Finding the pressure at which CdSnSbP (R3m) reaches a target lattice parameter a

This section asks which pressure gives CdSnSbP (R3m) a lattice parameter a of 4.3791 Å, within 0.0080 Å, and answers it with PBEsol calculations in VASP. Calculations can be done at 0, 2, 4 and 6 GPa and at no other setting.

Starting at 6 GPa, the result is 4.2216 Å. It is known that pressure usually shortens the lattice parameters. With the current value too low, the search continues at 4 GPa, which yields 4.2668 Å.

The last two runs, joined by a straight line, point to about -1.0 GPa. At 0 GPa, the nearest setting available, the result is 4.3750 Å. The result lies close enough to 4.3791 Å, so the search stops after three runs.